A series of LDA calculations in GPAW was undertaken to establish the biaxial strain in the (0001) plane at which the mean nearest-neighbour distance of AlGaIn4As6 (P3m1) lies within 0.0020 Å of 2.5229 Å. Calculations can be carried out only at the following settings: 0, +0.8, +1.6 and +2.4 %.

The initial run was made at 0 % and produced 2.5186 Å. Because stretching a crystal usually moves its atoms apart, a value that is too low indicates which side of the range to pursue. The run at +1.6 % was chosen on that basis and yields 2.5342 Å. A linear estimate from the last two results places the target at about +0.44 %. The run was made at +0.8 %, the closest setting available, and yielded 2.5268 Å. The available settings do not permit a result within the tolerance. The results for 0 % and +0.8 %, which are adjacent, bracket the target of 2.5229 Å without either falling inside the tolerance. The setting +0.8 % comes nearest, with 2.5268 Å, and linear interpolation gives an estimate of about +0.42 % for the target.